Task: find the biaxial strain in the (001) plane that gave Al3In2As5 (C2) a minimum direct gap of 0.533 eV, to within 0.020 eV. The calculations were done with PBE in the unnamed code. Calculations were limited to the settings -2, -1, 0, +1 and +2 %.

Starting at 0 %, we found 0.808 eV. The value was too high. Since one run could not tell us the direction, we tried −1 % next and obtained 0.852 eV. Since the last step had gone the wrong way, we tried +1 % instead, which gave 0.687 eV. According to a straight line through the two latest points, the target lay near +2.9 %. A run at +2 %, as close to this as possible, gave 0.545 eV. This was within the tolerance of the target, and the search ended after four runs.